**Matching a required maximum zone-centre phonon frequency without LO shift across crystals that contain titanium**

We sought to identify which of 11 crystals that contain titanium has a maximum zone-centre phonon frequency without LO shift of 388 cm⁻¹, to within 20 cm⁻¹, by calculating the maximum zone-centre phonon frequency without LO shift of one candidate at a time with SevenNet-l3i5 in SevenNet. The table below gives the volume per atom of every candidate as known from previous calculations.

```
candidate    structure  volume per atom (Å³)
TiTaSi2Ge2        F222                15.477
Sr3ZrTi2O9       P-3m1                13.072
ZrTi2NbO8         C222                13.062
RbLaTi2O6       P4/mmm                12.463
ZrTi2V2N5         Immm                 9.686
TiMo5N6          P-3m1                10.209
ZrTi3Se8          C222                23.263
Ti6P5C            P2/m                14.553
BaSrTiO4          I4mm                14.936
Ti2NiPd3Ge3       Amm2                15.429
Ti2TaMoSi4        Pmm2                15.166
```

In previous work on crystals that contain titanium, crystals with a larger volume per atom were found for the most part to have a lower maximum zone-centre phonon frequency without LO shift. This observation informed the order in which candidates were examined. For the first candidate, Ti2NiPd3Ge3, the calculation gave 255 cm⁻¹. To raise the value, a candidate with a smaller volume per atom was selected. Sr3ZrTi2O9, with 13.072 Å³, gave 824 cm⁻¹. Linear estimation from the two most recent results points to a volume per atom of about 14.878 Å³. Among the remaining crystals, BaSrTiO4, with 14.936 Å³, is closest and gave 529 cm⁻¹. With the result above the target, the search moved to Ti2TaMoSi4, whose volume per atom is larger at 15.166 Å³, and obtained 401 cm⁻¹. As the value lies within the tolerance, this is the crystal sought, found after four runs.